## Selecting from elemental crystals by Young's modulus

Task: among 15 elemental crystals, identify one whose Young's modulus is 344.39 GPa to within 20.00 GPa. The Young's modulus is obtained with PBEsol calculations in CP2K 2026.2, one crystal at a time.

From earlier calculations, the mean nearest-neighbour distances of the candidates are as follows.

```
candidate  structure  mean nearest-neighbour distance (Å)
Mn               fcc                               2.4612
Zr               hcp                               3.1653
Li               bcc                               2.9748
Fe               hcp                               2.3827
Re               fcc                               2.7434
Zr               fcc                               3.1768
Ti            P6/mmm                               2.6788
V                bcc                               2.5673
W                bcc                               2.7326
Li               fcc                               3.0858
Bi             Pm-3m                               3.2642
Pb               fcc                               3.5533
Ge             Pm-3m                               2.7140
Ge           diamond                               2.4921
Re               hcp                               2.7314
```

For elemental crystals, earlier results show the Young's modulus is mostly lower where the mean nearest-neighbour distance is larger. That points the way.

1. Starting with V, the calculated Young's modulus is 97.86 GPa.
2. Below target, so the next candidate has a smaller mean nearest-neighbour distance. This is Fe, at 2.3827 Å, giving 516.00 GPa.
3. Linearly, the target corresponds to a mean nearest-neighbour distance of about 2.4585 Å. Among the remaining crystals, Mn, with 2.4612 Å, is nearest. It gives 338.66 GPa.

The result agrees with the target of 344.39 GPa within the tolerance, so this is the crystal sought.